We want to find the pressure at which HfTi3Si2Ge2 (Pm) has a lattice parameter a of 5.065 Å, give or take 0.003 Å. To find it, we run PBEsol in Quantum ESPRESSO 7.5. We can only run the calculation at a fixed set of settings, namely 0, 1.5, 3, 4.5 and 6 GPa.

The first run, at 6 GPa, gives 5.037 Å. The current value is too low. It is known that pressure usually shortens the lattice parameters. Following that, the next setting is 4.5 GPa, with a result of 5.050 Å.

Using a straight line through the two latest runs, we'd expect the target at about 2.8 GPa. We run the nearest setting, 3 GPa, and get 5.065 Å. That is within the tolerance, so the search ends here, after three runs.